### Which of the indium-doped crystals has the wanted change in volume per atom

Among 9 indium-doped crystals, one with a change in volume per atom of 2.561 % is sought, within 0.100 %. The change in volume per atom comes from PBE runs in VASP, one candidate after the other.

Earlier calculations give the distance to the site's neighbours of each candidate:

```
candidate  crystal structure                                                                defect  mean distance to neighbours (Å)
ZnSnO3                   R-3                                            In-doped, cell of 40 atoms                            2.204
Si2GeN4                   Cc                                            In-doped, cell of 28 atoms                            2.074
MgSnAs2                I-42d                                            In-doped, cell of 32 atoms                            2.666
Nb6SnPb                 Pm-3                                            In-doped, cell of 32 atoms                            2.989
TaSiC2                  P3m1  In-doped, +1.5% biaxial strain in the (0001) plane, cell of 32 atoms                            2.215
Al3CuAg2                P3m1                                            In-doped, cell of 24 atoms                            2.917
SiC                   P6_3mc                                            In-doped, cell of 32 atoms                            2.132
CaLa2SnO6                R-3                                            In-doped, cell of 40 atoms                            2.183
PbS                rock salt                                            In-doped, cell of 32 atoms                            2.935
```

In earlier results for indium-doped crystals, distance to the site's neighbours and change in volume per atom mostly move in opposite directions. A candidate with a larger distance to the site's neighbours is therefore expected to have a smaller change in volume per atom.

1. For In-doped Si2GeN4, the first candidate, the change in volume per atom comes out as 3.445 %.
2. The result exceeds the target, so a crystal with a larger distance to the site's neighbours follows. In-doped ZnSnO3, with 2.204 Å, gives 0.085 %.
3. The last two results, joined by a straight line, reach the target at a distance to the site's neighbours of about 2.108 Å. Of those left, In-doped SiC (2.132 Å) is closest. It gives 3.181 %.
4. A straight line through the last two results puts the target at a distance to the site's neighbours of about 2.146 Å. In-doped CaLa2SnO6 comes nearest among those left, at 2.183 Å, and gives 1.175 %.

The search ends here without a match. Going by the results so far and the search rule, the wanted crystal should have a distance to the site's neighbours between 2.132 Å and 2.183 Å. None of the untried candidates falls in that range. The closest result was that of In-doped SiC, at 3.181 %.